Among 10 films that contain tellurium, an ionisation energy of 5.71 eV, within 0.02 eV, is sought. Each candidate is calculated in turn with LDA in CP2K 2026.2. Before these calculations, each structure was relaxed with r2SCAN. The table gives the band gap of every candidate from earlier calculations.

| candidate | crystal structure | film | band gap (eV) |
|---|---|---|---|
| Sc2GeTe4(100) | I-4m2 | 5.9 Å | 0.8 |
| ZnHg4Te5(11-20) | R3m | 9.1 Å | 0.9 |
| Zn5TeS4(100) | I-4m2 | 5.9 Å | 1.4 |
| La2SbTe3(100) | P4/nmm | 8.8 Å | 0.2 |
| Hg5TeSe4(100) | I-4m2 | 6.6 Å | 0.6 |
| CdHg2Te2Se(11-20) | P3m1 | 9.2 Å | 0.9 |
| MgZn2Te3(11-20) | P3m1 | 6.5 Å | 1.8 |
| GaTlTe2(100) | I4/mcm | 12.5 Å | 0.6 |
| Cd5Te4S(11-20) | R3m | 4.5 Å | 2.0 |
| MgTe(10-10) | wurtzite | 11.9 Å | 2.3 |

Earlier results for films that contain tellurium show that a larger band gap mostly goes with a higher ionisation energy. This guides the choice of candidates.

ZnHg4Te5(11-20) is calculated first and gives 5.18 eV. The result lies below the target, so Cd5Te4S(11-20) is tried next, as its band gap is larger (2.0 eV). It gives 5.70 eV. The result is within the tolerance. This crystal is the one sought, found after two runs.